Searching among aluminium vacancies for a crystal with a chosen defect formation energy

Target for this search: a defect formation energy of 8.88 eV, within 0.30 eV, among 11 aluminium vacancies. Candidates are calculated in turn with PBEsol in VASP.

Listed here is outward shift of the neighbours for the candidates, as found in earlier calculations.

```
candidate,crystal structure,defect,mean outward shift of neighbours (Å)
AlGaMo6,Pm-3,"Al vacancy, cell of 31 atoms",-0.048
Al4SiO8,C2/m,"Al vacancy (4-fold site), cell of 25 atoms",0.149
ZrHfAl4C5,R3m,"Al vacancy (site 1 of 4), cell of 32 atoms",0.130
TaMnAl10,P312,"Al vacancy (site 4 of 5), cell of 35 atoms",-0.014
Sc2AlInN4,P3m1,"Al vacancy, cell of 31 atoms",0.264
Hf5NbAl2C4,P3m1,"Al vacancy (next to 6 Al, 3 Hf and 3 Nb), cell of 35 atoms",-0.006
Al5Ag3,Amm2,"Al vacancy (site 1 of 4), cell of 31 atoms",-0.041
Al3InN4,Cm,"Al vacancy (site 1 of 3), cell of 31 atoms",0.283
MgAl2Se2S2,I4_1md,"Al vacancy, cell of 27 atoms",0.104
Al5SbAs3P,Cm,"Al vacancy (next to 2 As and 2 Sb), cell of 29 atoms",-0.320
TaNb2Al12Mo,Pmmm,"Al vacancy (site 3 of 6), cell of 31 atoms",-0.056
```

Earlier results for aluminium vacancies show that those with a larger outward shift of the neighbours mostly have a higher defect formation energy. This guides the choice among the candidates.

A first calculation on the Al vacancy in ZrHfAl4C5 yields 5.87 eV. Too low. Next is the Al vacancy in Sc2AlInN4, whose outward shift of the neighbours of 0.264 Å is larger, with a result of 8.17 eV. The value lies below the target. A candidate with a larger outward shift of the neighbours is needed. The Al vacancy in Al3InN4, at 0.283 Å, gives 8.93 eV. That matches 8.88 eV closely enough, so the search stops after three runs.